### The biaxial strain in the (0001) plane needed for a target density in BiTeCl (P6_3mc)

Goal: find the biaxial strain in the (0001) plane that brings the density of BiTeCl (P6_3mc) to 6.580 g/cm³, give or take 0.008 g/cm³. Method: revPBE+D3(BJ), code: CP2K. Calculations can be done at -1, 0, +1 and +2 %, and at no other setting.

Starting point: 0 %, which gives 6.526 g/cm³.
The value so far is too low. Since stretching a crystal usually lowers its density, the next setting to try is −1 %, which gives 6.585 g/cm³.
This is within the tolerance, and the search is complete after two runs.
For exactly 6.580 g/cm³, interpolation between the runs gives about −0.92 %.